Thickness of a film with (110) faces as a means of setting the minimum direct gap of CdSe (zinc blende)

This study identifies, by calculation, the thickness of a film with (110) faces required for the minimum direct gap of CdSe (zinc blende) to equal 1.479 eV within 0.030 eV. All runs use PBE+D4 as implemented in VASP 6.6.1. The settings considered here are limited to 4.3, 6.5, 8.6 and 10.8 Å.

The search begins at 4.3 Å, where the value is 1.866 eV. The starting setting lay at the end of the available range and produced a value that was too high. Only settings on one side are thus admissible, and 6.5 Å, tested next, gives 1.460 eV. The result agrees with 1.479 eV to within the tolerance, so the search ends here, after two runs in total.